### The mean nearest-neighbour distance of LiBr (wurtzite) as a function of the pressure

For LiBr (wurtzite), the mean nearest-neighbour distance depends on the pressure. The aim is a mean nearest-neighbour distance of 2.38 Å, within 0.01 Å. We calculate it with PBEsol in VASP. Calculations are available only at the following settings: 0, 1.5, 3 and 4.5 GPa.

A first calculation at 1.5 GPa yields 2.46 Å.

The current value is too high. We recall that pressure usually brings the atoms closer together. This points to 4.5 GPa as the next setting, and the calculation gives 2.39 Å.

This is within the tolerance. No further run is needed.